Target: a volume per atom of 22.887 Å³ (tolerance 0.300 Å³) among 12 crystals that contain selenium. I run r2SCAN in VASP 6.6.1 on one candidate after another. The mean atomic mass is already known for every candidate:

```
candidate            mean atomic mass (u)
Al2CuAuSe4 (I-4)                     78.8
PbSe (NiAs type)                    143.1
Al2BiSe4 (P4/nnc)                    82.7
Sc2SnSe4 (I-4m2)                     74.9
In2CuBiSe2 (I-4m2)                  110.0
NiSe (P4_2/mmc)                      68.8
In5CuSe4S4 (Cmm2)                    77.3
Pb6Te5Se (P-3m1)                    163.3
ZnCd5SeS5 (P2)                       72.2
Zn3Se2S (Imm2)                       64.4
CdCu2SiSe4 (I-42m)                   72.9
Cd3PtTeSe3 (P4/mmm)                 112.1
```

For crystals that contain selenium, earlier results suggest that the volume per atom is mostly larger where the mean atomic mass is higher. I pick candidates on that basis.

For PbSe, the first candidate, the volume per atom is 29.888 Å³. Too high. I switch to a lower mean atomic mass, choosing Al2BiSe4 at 82.7 u: 27.944 Å³. Above target, so I go to Zn3Se2S, with a lower mean atomic mass of 64.4 u, and get 21.621 Å³. A straight line through the last two results puts the target at a mean atomic mass of about 68.1 u. Of the candidates left, NiSe is nearest (68.8 u), and it gives 18.509 Å³. Against the rule of thumb, NiSe takes me further from the target. The mean atomic mass alone does not decide it, and I go on. Since the value is too low, I pick Al2CuAuSe4, whose mean atomic mass is higher at 78.8 u. Result: 22.846 Å³. This is the crystal sought. Search finished after five runs.